There are 12 crystals of four elements to choose from. We want one whose mean nearest-neighbour distance is 2.7136 Å, to within 0.0300 Å. The mean nearest-neighbour distance is calculated for each candidate in turn, with UPET at the PET-OMat-S level. The table below gives the known mean atomic mass of each candidate.

| candidate | mean atomic mass (u) |
|---|---|
| AlGa3BiAs3 (Pm) | 83.74 |
| LaNi2SnPb (I4mm) | 116.44 |
| Sc3Al3In2N8 (Cm) | 34.84 |
| MgCdGe2O4 (R3m) | 43.25 |
| YSc2Al3N6 (C2) | 28.65 |
| Pt2Sn2SeS7 (Cm) | 77.58 |
| Nb2CoNi2Si4 (P3m1) | 52.72 |
| Al3GaIn2N6 (Cm) | 38.70 |
| Cu8Te3SeS4 (Cmm2) | 68.65 |
| LiCuHgI4 (P222) | 111.24 |
| Al4Ga4As5P3 (Pm) | 53.40 |
| Sc2TaNbN4 (P-6m2) | 52.47 |

Among crystals of four elements, a higher mean atomic mass mostly goes with a larger mean nearest-neighbour distance. This comes from earlier results. It helps us pick the next candidate.

Candidate 1 is Nb2CoNi2Si4. It gives 2.3737 Å.

The result is below the target. The next candidate should have a higher mean atomic mass. We take AlGa3BiAs3, whose mean atomic mass is 83.74 u, and get 2.5252 Å.

The value falls short. LiCuHgI4 has a higher mean atomic mass, namely 111.24 u. We calculate it and get 2.6902 Å.

This crystal matches the target within the tolerance. The search is done.